Matching a wanted effective hole mass among crystals of space group Cm

There are 8 crystals of space group Cm to choose from. We want one with an effective hole mass of 0.121 mₑ, give or take 0.020 mₑ. Each candidate is calculated in turn with AM05 in SIESTA 5.4.2. The crystal structures were relaxed beforehand with a different method, r2SCAN. The band gap of every candidate is already known from earlier calculations. Here they are.

```
candidate       band gap (eV)
Ti2SnPb3O9              2.324
Zn6Al3GaO12             1.696
Ge3C5                   1.032
ZnCd5Te3Se3             0.470
ZrTiSnPb3O9             2.555
Sr2Mg3CdBi2Sb2          0.615
GeC7                    1.503
Cd5SeS4                 1.060
```

The choice follows a trend seen in earlier results for crystals of space group Cm. In these crystals, the effective hole mass mostly rises with the band gap. A larger band gap usually means a larger effective hole mass.

1. First up is Ti2SnPb3O9, with an effective hole mass of 0.643 mₑ.
2. To bring the value down, we need a smaller band gap. Cd5SeS4 has 1.060 eV and gives 0.293 mₑ.
3. That is too high. So the next crystal should have a smaller band gap. We pick Sr2Mg3CdBi2Sb2, with 0.615 eV. It gives 0.130 mₑ.

This crystal is the one that was sought, and the search stops.